Finding the share of Hf replaced by Zr that gives Hf3WO8 (P-4m2) a set volume per atom

We want the share of Hf replaced by Zr at which the volume per atom of Hf3WO8 (P-4m2) reaches 10.64 Å³, within 0.01 Å³. PBEsol calculations in VASP answer this. We can run the calculation only at 0, 33.3, 66.7 and 100 %.

The first run, at 66.7 %, gives 10.60 Å³. The result lies too low. A single run cannot show the trend. We test 33.3 % and get 10.54 Å³. The linear estimate from the last two runs is about 89 %. The nearest setting we can use is 100 %. The result is 10.67 Å³. Two neighbouring settings, 66.7 % and 100 %, enclose the target of 10.64 Å³. Still, both results miss the tolerance, and no setting lies between them. We take 100 % as the closest, at 10.67 Å³. The straight-line estimate for the target is about 86 %.

Each run from the steps above has one row in the table. The rows follow the order of the runs.

| share replaced (%) | volume per atom (Å³) |
|---|---|
| 66.7 | 10.60 |
| 33.3 | 10.54 |
| 100 | 10.67 |